The aim was to find the pressure at which the lattice parameter c of ScAlN2 (P-4m2) reached 4.635 Å, within 0.002 Å. This was done with PET-MAD-S 1.6 calculations in UPET. Runs could be performed only at 0, 1.5, 3 and 4.5 GPa.

The search began at 0 GPa, which gave 4.655 Å. The value so far was too high. Since pressure usually shortens the lattice parameters, the next run used 1.5 GPa, which gave 4.642 Å. A straight line through the last two runs reached the target at about 2.3 GPa. The nearest available setting was 3 GPa, which gave 4.630 Å. For 1.5 GPa and 3 GPa, two neighbouring settings, the results enclosed the target of 4.635 Å without either coming within the tolerance. I therefore recorded 3 GPa as the closest, with 4.630 Å. Along a straight line between the two results, the target was reached at about 2.4 GPa.